## Searching films with (001) faces for a specified ionisation energy

Among 9 films with (001) faces, one with an ionisation energy of 4.3 eV to within 0.2 eV is sought. Candidates are calculated one after another, using PBE in VASP. Earlier calculations give the following values of mean nearest-neighbour distance for the candidates.

<table>
<tr><th>candidate</th><th>crystal structure</th><th>film</th><th>mean nearest-neighbour distance (Å)</th></tr>
<tr><td>GeO2(001)</td><td>rutile</td><td>4.4 Å</td><td>1.80</td></tr>
<tr><td>ZnF2(001)</td><td>rutile</td><td>6.3 Å</td><td>1.95</td></tr>
<tr><td>YN(001)</td><td>rock salt</td><td>22.1 Å</td><td>2.41</td></tr>
<tr><td>MgTiO3(001)</td><td>C2/m</td><td>17.8 Å</td><td>1.91</td></tr>
<tr><td>Zn2As3I(001)</td><td>C2/c</td><td>3.9 Å</td><td>2.57</td></tr>
<tr><td>KFeSe2(001)</td><td>C2/c</td><td>5.2 Å</td><td>2.54</td></tr>
<tr><td>SnSe(001)</td><td>rock salt</td><td>12.1 Å</td><td>2.77</td></tr>
<tr><td>PbCO3(001)</td><td>Pnma</td><td>8.6 Å</td><td>1.54</td></tr>
<tr><td>Si2SeO3(001)</td><td>–</td><td>7 Å, Se at the surface</td><td>1.70</td></tr>
</table>

For films with (001) faces, earlier results indicate that the ionisation energy is mostly lower where the mean nearest-neighbour distance is larger. This trend is used to select the next candidate.

The first candidate is Zn2As3I(001), with a calculated ionisation energy of 4.9 eV.

The result is too high. The next candidate therefore has a larger mean nearest-neighbour distance: SnSe(001), at 2.77 Å, which gives 4.2 eV.

The result agrees with the target of 4.3 eV within the tolerance, and this crystal is therefore the one that was sought.